The aim is to find the biaxial strain in the (001) plane at which Pd3Sn (Cu3Au type) has a volume per atom of 15.22 Å³ to within 0.02 Å³. Each run is an LDA calculation in VASP. Runs are restricted to -3, -2, -1 and 0 %, with no intermediate settings possible.

The search begins at 0 %, with a result of 15.35 Å³. The search moves to −1 %, because the value is too high and stretching a crystal usually gives it more volume. The result there is 15.23 Å³. This meets the target within the tolerance, which ends the search.